This section searches 9 crystals of space group Cmmm for a formation energy of -0.4060 eV/atom, within 0.0100 eV/atom. Calculations are done individually with VASP, using PBEsol. Values of mean nearest-neighbour distance for each candidate, from earlier calculations, are listed below.

```
candidate  mean nearest-neighbour distance (Å)
Hf3NbO8                                 2.1594
Ni5Si3                                  2.3433
GaIn3Se4                                2.8641
Y2MgNiAg                                2.7839
Al3Ni5                                  2.4275
Ti2TaRu3                                2.6570
TiNbGe2                                 2.5965
NbW3Si8                                 2.6165
NbCo2Mo                                 2.6219
```

In earlier results for crystals of space group Cmmm, mean nearest-neighbour distance and formation energy mostly increase together. Candidates are chosen accordingly.

The first candidate is Ni5Si3. Its formation energy comes out as -0.5711 eV/atom.

The result falls short of the target. The next candidate has a larger mean nearest-neighbour distance: TiNbGe2 (2.5965 Å), which gives -0.4112 eV/atom.

The crystal therefore matches the target, and no further candidates are needed.